Exercise: which of 10 crystals that contain ruthenium has a maximum zone-centre phonon frequency without LO shift of 711.77 cm⁻¹, within 20.00 cm⁻¹? The maximum zone-centre phonon frequency without LO shift is calculated one candidate at a time with SevenNet-0 in SevenNet 0.13.0. For all candidates, the mean atomic mass is available beforehand:

| candidate | mean atomic mass (u) |
|---|---|
| Co2NiRuSi8 (R3m) | 41.86 |
| NiRuSiGe (P2_1/m) | 65.12 |
| CoNiRuGe6 (P3m1) | 72.72 |
| HfRuSnPbO6 (F-43m) | 70.15 |
| Ca2TiRuO6 (I4/m) | 32.51 |
| La2RuBiO6 (R3) | 68.39 |
| CoNiCuRu (I-4m2) | 70.56 |
| TiTaCo3Ru3 (P-4m2) | 88.60 |
| Sr2RuSnO6 (I4/m) | 49.10 |
| TaAl2Ru (I-4m2) | 84.00 |

Earlier results for crystals that contain ruthenium show that those with a higher mean atomic mass mostly have a lower maximum zone-centre phonon frequency without LO shift. This guides the choice of the next candidate.

We begin with TiTaCo3Ru3 and obtain 208.90 cm⁻¹. This is too low, so a crystal with a lower mean atomic mass is tried next: Sr2RuSnO6, whose mean atomic mass is 49.10 u. It gives 707.29 cm⁻¹. The search therefore ends with this crystal.